Screening crystals that contain phosphorus for a set estimated Vickers hardness

Candidate by candidate, MACE-MPA-0+D3(BJ) calculations in MACE test 9 crystals that contain phosphorus for an estimated Vickers hardness within 0.10 GPa of 5.29 GPa. The following table collects the formation energy of each candidate, as known from earlier calculations.

```
candidate	formation energy (eV/atom)
Ga3In3AsP5 (Cm)	-0.2632
Al2AsP (R3m)	-0.4967
In6SbAs2P3 (Cm)	-0.1463
Al4Ga2Sb3AsP2 (P1)	-0.2666
In2AsP (R3m)	-0.1760
Al2GaIn4P7 (R3m)	-0.2945
Al3Ga3SbAs3P2 (P31m)	-0.3656
Ga2AsP (R3m)	-0.3606
Al4As2PN (I-4)	-0.6243
```

Among crystals that contain phosphorus, a higher formation energy mostly goes with a lower estimated Vickers hardness, according to earlier results. The search uses this to pick its next candidate.

For Al4Ga2Sb3AsP2, the first candidate, the calculation returns 4.99 GPa.

To raise the value, we try Ga2AsP, with a formation energy of -0.3606 eV/atom, which is lower. It returns 6.13 GPa.

On a straight line, the target sits at a formation energy around -0.2913 eV/atom. We pick Al2GaIn4P7, whose formation energy of -0.2945 eV/atom comes closest, and obtain 5.28 GPa.

That matches the target of 5.29 GPa, and the search ends after three runs.